10 crystals that contain indium are candidates. Goal: minimum direct gap 0.506 eV within 0.070 eV. The minimum direct gap of each is computed in turn with PW91 in GPAW 26.7.0. Structures: relaxed with PBEsol prior to these calculations. Known mean atomic mass for all candidates:

<table>
<tr><th>candidate</th><th>structure</th><th>mean atomic mass (u)</th></tr>
<tr><td>InAlN2</td><td>P3m1</td><td>42</td></tr>
<tr><td>AlGa2InS6</td><td>Cm</td><td>47</td></tr>
<tr><td>GaInO3</td><td>R3c</td><td>47</td></tr>
<tr><td>InAlSb2</td><td>R3m</td><td>96</td></tr>
<tr><td>Sc2InN3</td><td>P-3m1</td><td>41</td></tr>
<tr><td>AlIn5N6</td><td>P31m</td><td>57</td></tr>
<tr><td>GaInAsP</td><td>Cm</td><td>73</td></tr>
<tr><td>In2O3</td><td>P3_121</td><td>56</td></tr>
<tr><td>GaInO3</td><td>R-3</td><td>47</td></tr>
<tr><td>InTlS2</td><td>P6_3/mmc</td><td>96</td></tr>
</table>

Earlier results for crystals that contain indium show that those with a higher mean atomic mass mostly have a smaller minimum direct gap. This guides the choice of candidates.

Candidate 1, GaInAsP: minimum direct gap 0.187 eV.

The value is too low. In2O3, with a lower mean atomic mass of 56 u, comes next and gives 0.491 eV.

This is the crystal that was sought. The search ends.